A search over crystals of space group Fm-3m for a chosen value of formation energy

We have 10 crystals of space group Fm-3m and want one with a formation energy of −2.85 eV/atom, allowing 0.10 eV/atom. Calculations with PBEsol in VASP are made for one candidate at a time.

Earlier calculations have already provided the mean nearest-neighbour distance for all candidates. They are collected in the following table.

```
candidate  mean nearest-neighbour distance (Å)
Ba2NiWSe6                                2.642
Cs3Rb                                    5.096
NbHg6                                    3.030
Ba2TiReO6                                2.158
SrCaSn2O6                                2.189
V2SnPbO6                                 2.077
Cu6AuPt                                  2.609
Sr6BiAsN2                                2.771
Na3Hg                                    3.285
Sr2HfFeO6                                2.065
```

A useful guide comes from earlier results for crystals of space group Fm-3m. Those with a larger mean nearest-neighbour distance mostly have a higher formation energy, so we pick candidates with this in mind.

1. Our first candidate, Cu6AuPt, has a formation energy of −0.11 eV/atom.
2. This is too high, so we turn to a crystal with a smaller mean nearest-neighbour distance: Sr2HfFeO6, whose mean nearest-neighbour distance is 2.065 Å. It gives −2.78 eV/atom.

This crystal meets the requirement, which completes the search.